The question was which share of Al replaced by In gave AlN (rock salt) a mean nearest-neighbour distance of 2.324 Å, within 0.020 Å. It was answered with calculations using PBE+D3 in VASP 6.6.1. Only the settings 0, 25, 50, 75 and 100 % were available for the runs.

The search began at 0 %, which gave 2.023 Å. The first run sat at one end of the range of settings and fell short of the target. With settings left on one side only, 25 % was chosen next. It gave 2.130 Å.

From the last two runs, a linear estimate placed the target near 70 %. The nearest available setting, 75 %, gave 2.280 Å. A straight line through the last two runs reached the target at about 90 %. The nearest setting available was 100 %, which gave 2.338 Å. This value was accepted as within the tolerance, which ended the search.

The runs are tabulated below in the order in which they were performed.

```
share replaced (%)  mean nearest-neighbour distance (Å)
0                                                 2.023
25                                                2.130
75                                                2.280
100                                               2.338
```